**Search over strain along [100] under uniaxial stress for a specified Fermi velocity of Hf2CN (R-3m)**

This memo sets out a search for the strain along [100] under uniaxial stress giving Hf2CN (R-3m) a Fermi velocity of 8.958 ×10⁵ m/s within 0.004 ×10⁵ m/s, using PBE calculations in SIESTA 5.4.2. Runs are limited to -0.5, 0, +0.5 and +1 %, and no intermediate settings are available.

Starting at +1 %, the value obtained is 8.879 ×10⁵ m/s. The first result, taken at the end of the range, falls short of the target. That leaves settings on one side only, and 0 % is tried next, giving 8.949 ×10⁵ m/s.

Still short of the target, though moving towards it. At -0.5 %, further on, the result is 8.961 ×10⁵ m/s. That is close enough to the target, and the search stops at this point. An interpolation between the results places an exact 8.958 ×10⁵ m/s at about -0.375 %.